To determine the thickness of a film with (11-20) faces at which NbN (WC type) attains a mean nearest-neighbour distance of 2.1581 Å, within 0.0020 Å, a series of PBE calculations was carried out in Quantum ESPRESSO 7.5. Only the settings 4.4, 5.9, 7.4 and 8.9 Å can be examined, as the runs are restricted to these values.

At 5.9 Å, the initial run yields 2.1191 Å.

The result lies below the target. To find out which way to go, a further run at 4.4 Å was performed, which gives 2.1170 Å.

The last step went in the wrong direction, so the next calculation is made on the other side, at 8.9 Å. It gives 2.1591 Å.

This lies within the tolerance, and the search ended there.